## How the lattice parameter c of GaIn2As3 (Imm2) depends on share of In replaced by Al

At what share of In replaced by Al does the lattice parameter c of GaIn2As3 (Imm2) come to 4.10 Å, to within 0.01 Å? I looked for it with PBEsol, run in the unnamed plane-wave code. I can only run it at 0, 25, 50, 75 and 100 %.

I started at 100 %. That gives 4.01 Å.

Since the first run already used a setting at the end of the range, there was nowhere to go but back. Its value had been too low. I moved to 50 %. That run gives 4.10 Å. This is close enough to 4.10 Å. The search ends after two runs.